This section searches 12 crystals that contain gallium for a crystal with a band gap of 0.401 eV, to within 0.100 eV. Each candidate in turn is calculated in CP2K with LDA. The crystal structures had been relaxed beforehand with PBE.

As a guide, the known mean atomic mass of each candidate is collected in the table that follows.

| candidate | structure | mean atomic mass (u) |
|---|---|---|
| CaLaGaO4 | I4mm | 45 |
| ScAlGa2O6 | R3 | 31 |
| ScGaN2 | P4/mmm | 36 |
| Ga3As2P | Imm2 | 65 |
| Ga3Sb4As7 | R3m | 87 |
| Al4Ga3As7 | R3m | 60 |
| Al2GaN3 | Cm | 28 |
| AlGaO3 | R32 | 29 |
| GaSbO4 | P3_121 | 43 |
| GaFeSb2O6 | R3 | 47 |
| GaInTeSe | C2 | 98 |
| Sc2GaN3 | Immm | 34 |

Among crystals that contain gallium, a higher mean atomic mass has mostly gone together with a smaller band gap in earlier results, and the search makes use of this. The first candidate is CaLaGaO4, whose band gap comes out at 3.285 eV. The result lies above the target. The next candidate therefore has a higher mean atomic mass, namely Ga3Sb4As7 at 87 u, and gives 0.000 eV. Below the target as it is, this result calls for a crystal with a lower mean atomic mass. The choice falls on Ga3As2P, with 65 u, which gives 0.353 eV. That matches the target of 0.401 eV within the tolerance, so this is the crystal that was looked for.